What biaxial strain in the (0001) plane gives MoP (WC type) the density we want?

The question here is which biaxial strain in the (0001) plane brings the density of MoP (WC type) to 7.445 g/cm³, within 0.010 g/cm³. We answer it with r2SCAN calculations in GPAW. Runs are possible at -2.4, -1.6, -0.8 and 0 %, and at no other settings.

The first run, at 0 %, gives 7.283 g/cm³. The value so far is too low. Since stretching a crystal usually lowers its density, the next setting to try is −1.6 %, which gives 7.450 g/cm³. This is close enough to the target of 7.445 g/cm³, and the search stops.